This search determines the thickness of a film with (10-10) faces that brings the work function of CoPdO2 (R-3m) to 5.00 eV, within 0.03 eV. Calculations use PBE and are performed in the unnamed code. Runs are available only at the following settings: 4.1, 5, 5.8 and 6.6 Å.

At 5 Å, the calculated value is 5.68 eV. Since the value exceeds the target and a single point gives no slope, a run at 4.1 Å follows. Result: 5.75 eV.

The value moved away from the target, so the setting is changed to the other side, 6.6 Å. Result: 5.00 eV. The result agrees with the target of 5.00 eV within the tolerance. The search is complete after three runs.